The question is which of 14 crystals of three elements has a minimum direct gap of 2.7 eV, within 0.1 eV. We calculate the minimum direct gap for one candidate at a time, with LDA+U in VASP. Structural relaxation was done beforehand, with PBEsol.

For every candidate, the mean atomic mass is known beforehand. It is given in the following table.

```
candidate  structure  mean atomic mass (u)
Rb2NiF6        Fm-3m                 38.18
CrAg2O4         Cmcm                 47.39
ZrTiO4         P-4m2                 33.85
Mg2Pd3O8      P6_3mc                 38.14
MgSnO3          C2/m                 38.20
SiCO4           P2_1                 17.35
TiGeO4        I4_1/a                 30.75
K2NiF6         Fm-3m                 27.88
SnTeO4          Cmmm                 51.72
ZnSnO3            Cm                 46.42
FeTeS         Pmn2_1                 71.83
KInSe2         I-42d                 77.97
Sr2TiO4       I4/mmm                 41.01
Cs2NiF6        Fm-3m                 48.72
```

Earlier results for crystals of three elements show that those with a higher mean atomic mass mostly have a smaller minimum direct gap. This guides the choice of the next candidate.

Run 1: MgSnO3, which gives 2.2 eV.

The value falls short of the target. A candidate with a lower mean atomic mass is ZrTiO4 (33.85 u), and its result is 2.8 eV.

This value matches the target of 2.7 eV, so the crystal is the one sought, and we stop here.